### Cu (fcc) and biaxial strain in the (001) plane: a step-by-step search for a wanted mean nearest-neighbour distance

In this example we want to find the biaxial strain in the (001) plane at which the mean nearest-neighbour distance of Cu (fcc) comes to 2.536 Å, within 0.003 Å. We answer this with calculations using ADP in LAMMPS. Only -2.25, -1.5, -0.75 and 0 % are available as settings for the runs, and any answer must be chosen from among them.

At 0 %, the starting point of the search, the result is 2.556 Å.

Since the result so far is too high and since stretching a crystal usually moves its atoms apart, the sensible next step is -0.75 %. Running it gives 2.537 Å. This is close enough to 2.536 Å to count as a match, so no further runs are needed. In total we made two runs.